Finding the biaxial strain in the (0001) plane that gives Si3Ge3N8 (R3) a chosen band gap

The aim of this experiment is to find the biaxial strain in the (0001) plane at which Si3Ge3N8 (R3) has a band gap of 3.194 eV, with a tolerance of 0.030 eV. The runs use PBEsol in SIESTA. Calculations are available only at the following settings: -1.5, -0.75, 0, +0.75 and +1.5 %.

The first run, at 0 %, gives 3.102 eV. The result falls short of the target. With only one run the direction is unclear, so +1.5 % is tried as a second point and gives 2.699 eV. Since the step led away from the target, the direction is reversed and -0.75 % is tried. It yields 3.198 eV. With this the target of 3.194 eV is met within the tolerance, and the search is complete.

The table below lists all runs described above, in the order in which they were carried out.

```
strain (%)  band gap (eV)
0                   3.102
1.5                 2.699
-0.75               3.198
```